This search looks for the strain along [0001] under uniaxial stress that gives Al2AsP (P3m1) a volume per atom of 21.40 Å³, with a tolerance of 0.02 Å³. All runs use PBEsol in VASP. Runs are available only at -3, -2, -1 and 0 %.

The run at 0 % comes first and gives 21.65 Å³. It is known that stretching a crystal usually gives it more volume. The value so far being too high, -1 % was chosen next and gave 21.52 Å³. A linear estimate points to roughly -1.9 %, so the next run is at the nearest setting, -2 %. It gives 21.40 Å³. This meets the target of 21.40 Å³ within the tolerance, and the search stops after three runs.